The biaxial strain in the (0001) plane at which the density of Cu6PtIr3 (P-6m2) reaches 14.478 g/cm³, within 0.040 g/cm³, is determined from calculations with PBEsol in the unnamed code. The settings accessible to the calculations are restricted to -2.4, -1.2, 0, +1.2 and +2.4 %.

The first calculation, at 0 %, gives 14.889 g/cm³. The last value was found to be too high. This points to the side of +2.4 %, because stretching a crystal usually lowers its density, and a value of 14.476 g/cm³ was obtained with that setting. This result meets the target within the tolerance. The search was accordingly concluded, two runs having been made in all. The setting that would give exactly 14.478 g/cm³ is estimated by interpolation to be about +2.39 %.